This page follows a search among 10 crystals of space group I4/mmm for a maximum zone-centre phonon frequency without LO shift of 634.34 cm⁻¹, within 20.00 cm⁻¹. Each candidate gets its own SevenNet-0 calculation in SevenNet.

Previous calculations supply the volume per atom for all candidates. We list them here.

| candidate | volume per atom (Å³) |
|---|---|
| Sr2ZrO4 | 15.975 |
| Sr2TiO4 | 13.953 |
| Hf2Nb3N5 | 11.382 |
| Li3AsO4 | 8.826 |
| Sr2SnO4 | 15.395 |
| Cs2Sr2BrCl5 | 38.507 |
| CaMg2Sn2S5 | 22.413 |
| Ba3SeO2 | 28.274 |
| Mg2Ag | 19.844 |
| Sr2HfO4 | 15.549 |

Earlier results for crystals of space group I4/mmm suggest a rule of thumb. If the volume per atom is larger, the maximum zone-centre phonon frequency without LO shift is mostly lower, and this steers the search.

1. We begin with Sr2HfO4 and obtain a maximum zone-centre phonon frequency without LO shift of 592.46 cm⁻¹.
2. The result is too low. Next comes Sr2SnO4, whose volume per atom is smaller at 15.395 Å³, and it yields 640.56 cm⁻¹.

This crystal meets the target of 634.34 cm⁻¹, so the search ends after two runs.